# Matching a set bulk modulus: survey of crystals of two elements

We require a crystal, from 14 crystals of two elements, whose bulk modulus is 42 GPa (tolerance 9 GPa). Each candidate is calculated in turn with VASP 6.6.1 at the PBE level.

Values of mean nearest-neighbour distance from earlier calculations are available for all candidates and are given here.

| candidate | structure | mean nearest-neighbour distance (Å) |
|---|---|---|
| TiO2 | P4_2/mnm | 1.9605 |
| HfP | rock salt | 2.6163 |
| Si5Pb | P3m1 | 2.4103 |
| AlCu3 | Cu3Au type | 2.6098 |
| ScAs | rock salt | 2.7443 |
| ZnTe | P6_422 | 2.7164 |
| CdTe | P3_121 | 2.8920 |
| HfO2 | fluorite | 2.1964 |
| MgO | wurtzite | 1.9900 |
| SiSe2 | I-42d | 2.3119 |
| SiO2 | rutile | 1.7752 |
| VPd3 | Cu3Au type | 2.7555 |
| Fe3Pd | Cu3Au type | 2.6370 |
| BaTe | rock salt | 3.5320 |

In crystals of two elements, earlier calculations show the bulk modulus tending to be lower when the mean nearest-neighbour distance is larger. Candidates are chosen with this in mind. The first candidate is MgO, with a bulk modulus of 115 GPa. Since the value is too high, the search moves to a larger mean nearest-neighbour distance and takes Si5Pb (2.4103 Å), which yields 66 GPa. The straight line through the two latest results meets the target at a mean nearest-neighbour distance of about 2.6162 Å. Among the remaining crystals HfP, with 2.6163 Å, is closest, and its result is 147 GPa. Contrary to the rule of thumb, HfP took the value further from the target, which shows that more than the mean nearest-neighbour distance is involved. Being too high, this points towards a larger mean nearest-neighbour distance. The candidate CdTe, with a mean nearest-neighbour distance of 2.8920 Å, gives 37 GPa. This crystal fits the target, and the search stops here.